The task: find the biaxial strain in the (0001) plane at which NiCl2 (R-3m) has an effective hole mass of 1.14 mₑ, within 0.01 mₑ. We use LDA in GPAW for each run. We did not relax the structures with the same method. That step was done with PBE+D3(BJ). The calculations can be done at -3, -2, -1 and 0 %. No other settings are available.

We start at 0 %. The result is 1.22 mₑ. The first run sat at one end of the settings, and the value was too high. There is nowhere to go but the other way. So the next run uses −1 %, which gives 1.19 mₑ. Using a straight line through the last two runs, we expect the target near −2.7 %. The closest setting is −3 %, and it gives 1.14 mₑ. Good, that is within the tolerance. No more runs are needed.